# Finding the right uniaxial strain along x for a chosen band gap in ZnGeP2 (chalcopyrite)

At which uniaxial strain along x does the band gap of ZnGeP2 (chalcopyrite) reach 0.77 eV, within 0.01 eV? Calculations with LDA in the unnamed plane-wave code can answer this. Runs were possible at a fixed set of settings only. These were -3, -2.25, -1.5, -0.75 and 0 %.

We start at 0 %. The result is 1.00 eV.

The first run sat at one end of the range of settings, and its value was too high. That leaves only settings on one side. The next run uses -1.5 %. It gives 0.92 eV.

We keep going the same way, to -3 %. That gives 0.77 eV.

The target is reached at -3 %, where the result is 0.77 eV.

Below is a list of every run, from first to last.

| strain (%) | band gap (eV) |
|---|---|
| 0 | 1.00 |
| -1.5 | 0.92 |
| -3 | 0.77 |